Target density for SiSn (R3m): search over the biaxial strain in the (0001) plane

For SiSn (R3m), the biaxial strain in the (0001) plane is to be found at which the density comes to 4.456 g/cm³, with a tolerance of 0.010 g/cm³. The runs are done with GFN1-xTB in tblite. Only the settings -3, -2, -1 and 0 % can be used for the runs.

First, 0 % is tried. This gives 4.436 g/cm³. It is known that stretching a crystal usually lowers its density. With the current value too low, the search was therefore moved to -1 %, which gave 4.491 g/cm³. Between the neighbouring settings -1 % and 0 % the target of 4.456 g/cm³ is crossed, yet neither result falls within the tolerance. The best result, 4.436 g/cm³, was obtained at 0 %. If a straight line is drawn between the two results, 4.456 g/cm³ is reached at about -0.4 %.